# Tuning the uniaxial stress of ZnGaTlO4 (R3m) through the strain along [11-20] under uniaxial stress

It is to be determined at which strain along [11-20] under uniaxial stress a uniaxial stress of 2.153 GPa ± 0.200 GPa is obtained for ZnGaTlO4 (R3m). PET-OMAD-S calculations are run in UPET 0.3.1 for this. The runs are restricted to -2, -1, +1 and +2 %.

A first run at -1 % gives -1.262 GPa. It is known that more stretching needs more tensile stress. With the current value too low, the search was therefore moved to +1 %, which gave 1.174 GPa. The last two runs are joined by a straight line, which meets the target at about +1.8 %. The nearest setting, +2 %, gives 2.267 GPa. The result lies close enough to the target, and no further runs are needed. In total, three runs were made.